# Finding the biaxial strain in the (010) plane that gives Si5GeP8 (Pm) a chosen volume per atom

The aim is to find the biaxial strain in the (010) plane at which the volume per atom of Si5GeP8 (Pm) reaches 19.9 Å³, within 0.1 Å³. Calculations with PBE in the unnamed code answer this. The calculations are available only at the following settings: -3, -1.5, 0, +1.5 and +3 %.

The first run, at 0 %, gives 20.7 Å³. It is known that stretching a crystal usually gives it more volume. With the current value too high, this fixes the side on which the next setting lies. The run at -3 % gave 19.7 Å³. The target falls between the values obtained at -3 % and 0 %. A run at -1.5 %, which lies in between, gives 20.2 Å³. The search ends without a setting that meets the target. The results for the neighbouring settings -3 % and -1.5 % enclose the target of 19.9 Å³. Both lie outside the tolerance. The better of the two is -3 %, which gives 19.7 Å³. Interpolating linearly between them gives about -2.4 % for the target.